At which biaxial strain in the (001) plane does the density of SrTiO3 (cubic perovskite) reach 5.101 g/cm³, within 0.008 g/cm³? We answer this with rigid-ion Morse calculations in LAMMPS. Runs are restricted to -1, 0, +1 and +2 %, and no other settings can be requested.

The search begins at 0 %, with a result of 5.048 g/cm³.

So far the result is too low. It is known that stretching a crystal usually lowers its density, so -1 % is the next setting to try. It gives 5.098 g/cm³.

This meets the target of 5.101 g/cm³ within tolerance, and the search ends after two runs in total.